This search goes through 11 crystals that contain cobalt looking for a Debye temperature of 338 K, within 6 K. We run SevenNet-l3i5 in SevenNet 0.13.0 on one candidate at a time. Below is the mean atomic mass for every candidate, known before the search starts.

| candidate | mean atomic mass (u) |
|---|---|
| CoCu7 (P-6m2) | 63.0 |
| CoIrSiGe (P2_1) | 88.0 |
| TiCo6SiGe5 (P6mm) | 61.0 |
| FeCoB2 (P2_1/m) | 34.1 |
| CoPd2Rh (C2/m) | 93.7 |
| FeCo2Pt (P2/m) | 92.2 |
| Al5CoCu (Cm) | 36.8 |
| Co3NiCu4 (Pm) | 61.2 |
| CoCuRhIr (P3m1) | 104.4 |
| Co2NiCu (P2/m) | 60.0 |
| Co12PdIr3 (P-6m2) | 86.9 |

Earlier results for crystals that contain cobalt show that those with a higher mean atomic mass mostly have a lower Debye temperature. We use this to guide the choice.

The first candidate is CoCuRhIr, and it gives 290 K. Too low. Going to a lower mean atomic mass, we tried FeCo2Pt (92.2 u) and got 363 K. The straight line through the last two results reaches the target at a mean atomic mass of about 96.4 u, so CoPd2Rh, with 93.7 u, is next. It comes out at 341 K. With that, we have found the crystal we wanted, and no further candidates need checking.